Using PBE in SIESTA 5.4.2, we search for the pressure that gives CsKCr4As4 (C2/m) a volume per atom of 20.3 Å³, within a tolerance of 0.1 Å³. Only the settings 0, 1, 2, 3 and 4 GPa can actually be computed here.

The first run, at 0 GPa, gives 21.0 Å³.

The current value is too high. From physics, pressure lowers the volume per atom, so the search moves on to 2 GPa. The result is 20.3 Å³.

This is within the tolerance, and no further runs are needed.